# Formation energy of Cr3Ag2TeS6 (P-62m) as a function of share of S replaced by Se

At which share of S replaced by Se does the formation energy of Cr3Ag2TeS6 (P-62m) reach -0.2852 eV/atom, to within 0.0100 eV/atom? Calculations with PBEsol in VASP answer this. The available settings are 0, 16.7, 66.7, 83.3 and 100 %, and no others.

The search begins at 16.7 %, which gives -0.4742 eV/atom. Too low. The direction is not yet known, so a second run is made at 0 %. It gives -0.5097 eV/atom.

The last step went the wrong way. Next is 83.3 %, on the other side, which gives -0.3187 eV/atom. On a linear estimate the target lies at about 98 %. The nearest setting that can be used is 100 %. It gives -0.2794 eV/atom. This is close enough, and the search ends.